## Screening crystals that contain oxygen for a target band gap

This search targets a band gap of 2.350 eV, within 0.200 eV, among 12 crystals that contain oxygen. Each candidate is calculated separately with LDA in ABINIT. The crystal structures were relaxed beforehand with HSE06.

For all candidates, the mean atomic mass is available beforehand:

\begin{tabular}{lrr}
\hline
candidate & structure & mean atomic mass (u) \\
\hline
Zr2HfTiS4O4 & C2 & 50.09 \\
NaTaO3 & R3c & 50.39 \\
KNbO3 & R3m & 36.00 \\
MgSiO3 & Cmcm & 20.08 \\
CuScO2 & R-3m & 35.12 \\
BaSnO3 & cubic perovskite & 60.81 \\
YBiO3 & P-3m1 & 69.18 \\
YAsO3 & R3m & 42.36 \\
Ba2Al3InO8 & P3 & 42.74 \\
Zr2HfTiO8 & C222 & 44.73 \\
YBiO3 & P3m1 & 69.18 \\
SiO2 & C222\_1 & 20.03 \\
\hline
\end{tabular}

The choice of the next candidate follows a trend seen in earlier results for crystals that contain oxygen: a higher mean atomic mass mostly accompanies a smaller band gap. We start with Zr2HfTiS4O4, which gives 0.540 eV. The value is too low. Next comes CuScO2, with a lower mean atomic mass of 35.12 u, giving 2.216 eV. This is the crystal sought, and the search ends after two runs.